# Looking through films that contain nitrogen for a given ionisation energy

Goal: an ionisation energy of 5.202 eV, within 0.100 eV, among 13 films that contain nitrogen. The ionisation energy comes from PBE calculations in GPAW 26.7.0, one candidate at a time.

For each candidate, the table below lists the band gap from earlier calculations.

| candidate | crystal structure | film | band gap (eV) |
|---|---|---|---|
| Nb3N5(001) | Cmcm | 15.5 Å | 0.95 |
| Sc2Al2InN5(110) | C2/m | 11.7 Å | 0.68 |
| NaGeN(11-20) | P6_3mc | 6.2 Å | 0.89 |
| GaN(10-10) | wurtzite | 11.2 Å | 1.48 |
| Al5B5Sb2N8(11-20) | – | 7 Å, Sb at the surface | 1.07 |
| GaAlN2(100) | Pmn2_1 | 9.5 Å | 2.32 |
| Sc2AlIn2N5(010) | Imm2 | 6.9 Å | 0.89 |
| Ge2SiN4(010) | P2_1/m | 6.1 Å | 1.24 |
| NaNO2(010) | Imm2 | 13.7 Å | 1.94 |
| BaSiN2(001) | Cmce | 11.5 Å | 1.91 |
| TaNO(001) | P2_1/c | 10.3 Å | 1.87 |
| AlIn2N3(100) | Cmc2_1 | 15.4 Å | 0.78 |
| YScInN3(110) | – | 10 Å, Y at the surface | 0.74 |

Earlier results for films that contain nitrogen show that those with a larger band gap mostly have a higher ionisation energy. This guides the choice of the next candidate.

Starting with YScInN3(110), the ionisation energy is 3.728 eV. That is too low, so the next candidate should have a larger band gap: GaN(10-10), with 1.48 eV. It gives 5.708 eV. The last two results, on a straight line, call for a band gap near 1.29 eV. Ge2SiN4(010) comes closest with 1.24 eV and gives 6.176 eV. Ge2SiN4(010) does not follow the rule of thumb: its result moved away from the target. So band gap is not the whole story. The search goes on. Since the value is too high, a smaller band gap is needed. AlIn2N3(100) has 0.78 eV and gives 5.183 eV. That matches the target of 5.202 eV, and the search stops after four runs.